Which biaxial strain in the (11-20) plane gives Zn2SiSnO6 (R3) the wanted density

The task was to set the biaxial strain in the (11-20) plane so that Zn2SiSnO6 (R3) had a density of 6.096 g/cm³, within 0.010 g/cm³. Calculations with PET-MAD-S 1.6 in UPET 0.3.1 answered it. The answer had to come from runs at 0, +1, +2 and +3 %. Those were the only settings allowed.

The first run was at +1 %. It gave 6.241 g/cm³. So far the result was too high. It is known that stretching a crystal usually lowers its density. That pointed to +2 % as the next setting. The run gave 6.165 g/cm³.

A straight line through the last two runs reached the target at about +2.9 %. The nearest available setting was +3 %. It gave 6.090 g/cm³. This lay within the tolerance of the target, so we stopped.